Setting the mean nearest-neighbour distance of HfNiSi (half-Heusler) by varying the pressure

Using Quantum ESPRESSO with PBE, runs at several settings were made to find the pressure at which the mean nearest-neighbour distance of HfNiSi (half-Heusler) is 2.44 Å, within 0.01 Å. Only the settings 0, 4, 8 and 16 GPa were available for the runs.

Starting at 0 GPa, the calculation returns 2.51 Å. It is known that pressure usually brings the atoms closer together. As the current value was too high, this pointed towards 4 GPa, and that run returned 2.49 Å. From a linear estimate based on the last two runs, the target should be reached at about 14.0 GPa. Running at the nearest available setting, 16 GPa, gives 2.44 Å. This is close enough to the target of 2.44 Å, so the search ended after three runs.